# Pressure of BP (zinc blende) as a function of volume per atom

The pressure of BP (zinc blende) was to be brought to 12.6 GPa, within 0.9 GPa, by choice of the volume per atom. The runs used HSE06 in the unnamed plane-wave code. No runs were possible between or beyond the listed settings, which were 10.886, 11.234, 11.581 and 11.929 Å³.

At 11.929 Å³, the first run gave -4.9 GPa.

With the value so far too low, the search moved to the side indicated by the physics, because a smaller volume means a higher pressure. The run at 11.581 Å³ gave 0.0 GPa.

From the last two runs, a linear estimate pointed to about 10.69 Å³. At 10.886 Å³, the nearest setting available, the result was 12.1 GPa.

The result fell within the tolerance, and no further runs were needed.